**Locating a target minimum direct gap within crystals that contain arsenic**

Among 11 crystals that contain arsenic, a crystal with a minimum direct gap of 0.645 eV (tolerance 0.050 eV) is sought. Each candidate is calculated separately with WC in SIESTA 5.4.2. Table: formation energy of each candidate, taken from earlier calculations.

| candidate | structure | formation energy (eV/atom) |
|---|---|---|
| KNaGeAs2 | Ima2 | −0.35 |
| Ga4AsP3 | Pm | −0.37 |
| Al5AsP4 | I-4m2 | −0.58 |
| Ga2InAs2P | P3m1 | −0.29 |
| Al6SbAs5 | Cm | −0.40 |
| LiBeAs | P4/nmm | −0.49 |
| AlIn6As3P4 | R3m | −0.23 |
| Al3As2P | Imm2 | −0.51 |
| Li2AuAsS4 | P-42m | −0.48 |
| K4CdAs2 | R-3m | −0.47 |
| AlAs | wurtzite | −0.47 |

The choice is guided by earlier results for crystals that contain arsenic: in these, the minimum direct gap is mostly smaller where the formation energy is higher.

For AlAs, the first crystal calculated, the minimum direct gap comes out as 1.786 eV. Since the value exceeds the target, the search moves to a higher formation energy. AlIn6As3P4, at −0.23 eV/atom, gives 0.237 eV. From a linear estimate, the target corresponds to a formation energy near −0.29 eV/atom. Ga2InAs2P, with −0.29 eV/atom, is the nearest remaining choice and gives 0.269 eV. Since the value falls short of the target, the search moves to a lower formation energy. Ga4AsP3, at −0.37 eV/atom, gives 1.070 eV. The two most recent results, on a straight line, reach the target at a formation energy of approximately −0.33 eV/atom. Calculated next: KNaGeAs2 (−0.35 eV/atom), with 0.647 eV. The result agrees with the target of 0.645 eV within the tolerance. This crystal is therefore the one sought, found after five runs.